### Locating a crystal with a given formation energy among crystals that contain boron

Among 11 crystals that contain boron, we look for one with a formation energy of -1.25 eV/atom, within 0.05 eV/atom. Each candidate is calculated in turn, using r2SCAN in VASP. For reference, the table below lists the mean nearest-neighbour distance of every candidate, taken from earlier calculations.

| candidate | mean nearest-neighbour distance (Å) |
|---|---|
| InBSb2 (C222) | 2.586 |
| HfB2 (P6/mmm) | 2.042 |
| Sc3Al3GaB5N12 (P31m) | 1.700 |
| Ni5Pd3B4 (Cm) | 2.056 |
| BPSe4 (I-4) | 2.093 |
| LaNi2B2C (I4/mmm) | 1.897 |
| InB5P6 (Cm) | 2.005 |
| ZnBC (P-6m2) | 1.924 |
| GaIn4B3Sb8 (P3m1) | 2.488 |
| ScZr3B2C4 (Amm2) | 1.805 |
| Sc3B5N8 (Cm) | 1.582 |

Earlier results for crystals that contain boron show that those with a larger mean nearest-neighbour distance mostly have a higher formation energy. This guides the choice of the next candidate. The first candidate is InBSb2, with a formation energy of 0.57 eV/atom. The result lies above the target. We therefore move to Sc3Al3GaB5N12, with a smaller mean nearest-neighbour distance of 1.700 Å, and obtain -1.00 eV/atom. Too high. The next candidate, Sc3B5N8, has a smaller mean nearest-neighbour distance (1.582 Å) and gives -1.22 eV/atom. That matches -1.25 eV/atom within the tolerance, so this crystal is the one sought, found after three runs.